Target: a volume per atom of 12.941 Å³ for ZrHfTi2O8 (C222), with a tolerance of 0.010 Å³. The setting to vary is the strain along [010] under uniaxial stress, and the calculations use PET-OMat-S in UPET. Only the settings -2, -1, 0, +1 and +2 % are available, so the search is limited to these values.

The search opens with a run at −1 %, which gives 12.988 Å³. So far the result is too high. We know that stretching a crystal usually gives it more volume, so the next run uses −2 %. It gives 12.935 Å³.

The result matches the target within the tolerance, so we stop here. Interpolation between the runs puts the exact value of 12.941 Å³ at roughly −1.89 %.